Using tblite and GFN1-xTB, a series of runs was performed on Ag4Br3Cl (Pm-3m) to locate the biaxial strain in the (001) plane at which its mean nearest-neighbour distance equals 2.83 Å within 0.01 Å. Runs can be carried out at -2.4, -1.6, -0.8 and 0 % and at no other settings.

The value obtained at 0 %, the starting point, is 2.90 Å. The result up to this point is too high. Given that stretching a crystal usually moves its atoms apart, the setting −0.8 % is taken next, and it gives 2.88 Å. A straight line through the last two runs reaches the target at about −2.80 %. The nearest available setting, −2.4 %, gives 2.83 Å. As this lies within the tolerance around the target value, 2.83 Å, the search stops here after three runs.

The table below lists each run described above, in the sequence in which it was performed.

| strain (%) | mean nearest-neighbour distance (Å) |
|---|---|
| 0 | 2.90 |
| −0.8 | 2.88 |
| −2.4 | 2.83 |